**Which of the cadmium-doped crystals had the wanted maximum gap near the Fermi level**

We looked among 9 cadmium-doped crystals for one whose maximum gap near the Fermi level came to 0.72 eV, within 0.10 eV, calculating one candidate after another with PBEsol in Quantum ESPRESSO. Previous calculations supplied the starting point, namely the distance to the site's neighbours of each candidate, listed here.

| candidate | crystal structure | defect | mean distance to neighbours (Å) |
|---|---|---|---|
| Sc2GaN3 | I4/mmm | Cd-doped, cell of 30 atoms | 2.3642 |
| AlB2N3 | I-4m2 | Cd-doped, cell of 30 atoms | 2.0438 |
| ScAlN2 | P-3m1 | Cd-doped, cell of 48 atoms | 2.2425 |
| GaIn2P3 | P3m1 | Cd-doped, +0.5% biaxial strain in the (0001) plane, cell of 24 atoms | 2.5196 |
| Li2O | antifluorite | Cd-doped, cell of 48 atoms | 2.2888 |
| ScAl3N4 | P3m1 | Cd-doped, cell of 32 atoms | 2.1795 |
| ScInN2 | R-3m | Cd-doped, cell of 28 atoms | 2.3589 |
| ScInCu2O4 | P2/m | Cd-doped, cell of 32 atoms | 2.2936 |
| AlN | wurtzite | Cd-doped, cell of 36 atoms | 2.1621 |

The choice of candidates drew on a pattern seen earlier in cadmium-doped crystals: where the distance to the site's neighbours was larger, the maximum gap near the Fermi level was mostly smaller.

The calculation for Cd-doped ScAl3N4, the first candidate, gave 2.35 eV. The value was too high, pointing to a larger distance to the site's neighbours. The next candidate, Cd-doped Sc2GaN3 with 2.3642 Å, gave 0.44 eV. The last two points, on a straight line, placed the target at a distance to the site's neighbours of about 2.3371 Å. Among those left, Cd-doped ScInN2 with 2.3589 Å came closest. Its result was 1.92 eV. Here the trail went cold. The wanted crystal, going by the results and the rule that had shaped the search, needed a distance to the site's neighbours between 2.3589 Å and 2.3642 Å. Every candidate still waiting to be tried fell outside those bounds. Of all the crystals computed, Cd-doped Sc2GaN3's value of 0.44 eV had been the closest.